## Matching a wanted band gap among crystals of space group P1 that contain sulfur

The task: find, among 10 crystals of space group P1 that contain sulfur, a crystal whose band gap comes within 0.2 eV of 3.4 eV. VASP 6.6.1 computes one candidate after the other with mBJ. Before these calculations, PBEsol relaxes the crystal structures. Below, each candidate appears with its known mean atomic mass.

```
candidate	mean atomic mass (u)
ZrHfV2S8	52.34
ZnBe2Cd3S6	51.08
GeSnSe3S	76.72
Cs4H4SeS3O16	34.53
AlGaIn2S6	51.87
Ge6TeSe3S2	72.03
Cs4H4Se3SO16	37.88
GeSnSeS3	61.08
Zn4Te2SeS	78.47
Li4H4SeSO10	15.14
```

The search draws on a trend in earlier results for crystals of space group P1 that contain sulfur. Those with a higher mean atomic mass mostly show a smaller band gap. For Cs4H4Se3SO16, the first candidate, the calculation returns 6.1 eV. Since the value lies above the target, we choose GeSnSeS3 for its higher mean atomic mass, 61.08 u. Its result is 2.5 eV. A linear estimate from the last two results points to a mean atomic mass near 55.28 u. The closest candidate left is ZrHfV2S8, at 52.34 u, which yields 0.4 eV. The value for ZrHfV2S8 moves the wrong way. Other factors besides the mean atomic mass are at work, so we keep searching. To raise the value, we try ZnBe2Cd3S6, with a mean atomic mass of 51.08 u, which is lower. It returns 3.4 eV. This is the crystal the search is after, found after four runs.